From a set of 9 crystals that contain ruthenium, a crystal with a maximum zone-centre phonon frequency without LO shift of 682 cm⁻¹, within 20 cm⁻¹, is to be found by successive MACE-MPA-0 calculations with MACE 0.3.16.

Earlier calculations provide the mean nearest-neighbour distance of every candidate, and these values are collected below.

| candidate | structure | mean nearest-neighbour distance (Å) |
|---|---|---|
| Ir2RuWO8 | Cmmm | 1.998 |
| Ru2SnPb3O9 | P4/mmm | 2.170 |
| Co2Ni2RuSi10 | R3m | 2.330 |
| HfIrRu2O8 | Pmmm | 2.012 |
| IrRu | P4/mmm | 2.714 |
| V6RuGe | Pm-3 | 2.416 |
| FeNiRu2 | C2/m | 2.592 |
| Ru5Re3 | Pmm2 | 2.685 |
| TiRu3O8 | C2/m | 1.974 |

For crystals that contain ruthenium, it is known from earlier results that the maximum zone-centre phonon frequency without LO shift is mostly lower where the mean nearest-neighbour distance is larger. This relation is applied when candidates are chosen.

A value of 202 cm⁻¹ is obtained for FeNiRu2, the first candidate. The result lies below the target, and the next candidate is therefore HfIrRu2O8, whose mean nearest-neighbour distance is smaller at 2.012 Å. A value of 731 cm⁻¹ is obtained. A larger mean nearest-neighbour distance is sought next because the value is too high, and Ru2SnPb3O9, with a mean nearest-neighbour distance of 2.170 Å, gives 705 cm⁻¹. The target is estimated at a mean nearest-neighbour distance of about 2.310 Å by a straight line through the last two points, and Co2Ni2RuSi10, with 2.330 Å, is the closest remaining choice. It gives 355 cm⁻¹. The search was concluded without a match. Based on the results obtained and the selection rule applied, the sought crystal is expected to have a mean nearest-neighbour distance between 2.170 Å and 2.330 Å, but no untried candidate falls within this interval. The closest result, 705 cm⁻¹, was obtained for Ru2SnPb3O9.